For Mg3Ag2P2S (P4/mmm), the pressure is sought at which the lattice parameter a comes to 3.721 Å (within 0.010 Å). The runs use PBEsol in VASP. Only the settings 0, 4, 8, 12 and 16 GPa are available for runs.

A first run at 0 GPa yields 3.872 Å. The result so far is too high. As pressure usually shortens the lattice parameters, the search moves to 8 GPa, which yields 3.759 Å.

By a straight line through the last two points, the target lies at about 10.7 GPa. 12 GPa is nearest and gives 3.716 Å. The result is close enough to 3.721 Å, and the search is complete after three runs.